I looked for the strain along [0001] under uniaxial stress that brings the density of HfTi3N4 (R-3m) to 7.816 g/cm³, within 0.004 g/cm³, using PET-MAD-S 1.6 in UPET. Only -1, 0, +1 and +2 % are available as settings for the runs, so intermediate values can't be checked directly.

I started at 0 % and got 7.786 g/cm³. The value so far is too low. Since stretching a crystal usually lowers its density, the next setting to try is −1 %, which gave 7.816 g/cm³. Good enough, as it's inside the tolerance, and the search ends there.